For Si3GeC2 (P3m1), we search for the pressure that gives a density of 3.73 g/cm³, within 0.01 g/cm³, using rev-vdW-DF2 as implemented in VASP. We compute this quantity only at 0, 1.5, 3 and 4.5 GPa.

A first calculation at 1.5 GPa gives 3.66 g/cm³.

The value so far is too low. Since pressure raises the density, the next run uses 3 GPa, which gives 3.72 g/cm³.

This result lies within the tolerance, and the search ends.